Which of these 8 films that contain indium has an ionisation energy of 5.2 eV, within 0.1 eV? We calculate the ionisation energy one candidate at a time with PBE in SIESTA. We used structures already relaxed with LDA and did not relax them again.

Earlier calculations give the band gap of each candidate. The table below lists them.

| candidate | crystal structure | film | band gap (eV) |
|---|---|---|---|
| In5SbAs2P2(100) | I-4m2 | 4.3 Å | 1.26 |
| Al4InSbAs4(010) | Imm2 | 8.2 Å | 0.85 |
| ScInN2(110) | P4/mmm | 9.0 Å | 0.26 |
| InGaZnO4(11-20) | R3m | 4.9 Å | 1.26 |
| InP(10-10) | wurtzite | 10.7 Å | 1.29 |
| ScInCdO4(11-20) | R3m | 8.5 Å | 1.70 |
| AlInSbAs(11-20) | P3m1 | 8.5 Å | 1.09 |
| Sc2AlIn3N6(010) | C2/m | 9.5 Å | 0.69 |

Earlier results for films that contain indium show that those with a larger band gap mostly have a higher ionisation energy. We use this to choose the next candidate.

We start with ScInN2(110): 3.6 eV. The result falls short, so we pick InP(10-10), whose band gap is larger at 1.29 eV. We get 5.0 eV. Below the target, so a larger band gap is next: ScInCdO4(11-20) with 1.70 eV. Result: 5.2 eV. The search stops with this crystal, since it is the one we were looking for.